The aim here is to find the pressure at which CaClF (P4/nmm) has a density of 3.43 g/cm³ to within 0.01 g/cm³. We address this with PET-OMAD-S+D3(BJ) in UPET. Runs are available at 0, 2, 4 and 6 GPa and at no other settings.

Beginning at 0 GPa, we find 3.25 g/cm³. The value so far is too low. Since pressure raises the density, the next run moved to 2 GPa, which gave 3.35 g/cm³.

A straight line through the last two runs reaches the target at about 3.6 GPa. The nearest available setting is 4 GPa, which gives 3.43 g/cm³. This is within the tolerance of the target value, so the search ends here after three runs.